Screening crystals that contain arsenic by volume per atom

Which of these 12 crystals that contain arsenic has a volume per atom of 27.411 Å³, within 0.600 Å³? I calculate the volume per atom one candidate at a time, with SevenNet-0 in SevenNet. Each candidate with its known mean atomic mass:

| candidate | mean atomic mass (u) |
|---|---|
| Al2In2SbAs2P (Pmm2) | 73.27 |
| MgInAsSe (R3m) | 73.25 |
| In3AsPN (Imm2) | 77.39 |
| YScAl2As4 (I4/mmm) | 60.94 |
| GaIn3As4 (P-43m) | 89.23 |
| Ga4As3P (Amm2) | 66.83 |
| V6As5P (P-62m) | 59.27 |
| Al3SbAs2 (Cm) | 58.76 |
| Li3As (Fm-3m) | 23.94 |
| Ga3AsP2 (P3m1) | 57.67 |
| GaInSbAs (Pmm2) | 95.31 |
| V4AsC2Cl (P-6m2) | 42.27 |

For crystals that contain arsenic, I know from earlier results that the volume per atom is mostly larger when the mean atomic mass is higher. I pick candidates accordingly.

1. I begin with V4AsC2Cl and get a volume per atom of 12.574 Å³.
2. That is below the target. Next is GaIn3As4, with a higher mean atomic mass of 89.23 u. Result: 28.149 Å³.
3. That is above the target. Next is Al2In2SbAs2P, with a lower mean atomic mass of 73.27 u. Result: 27.054 Å³.

This crystal meets the target. Done after three runs.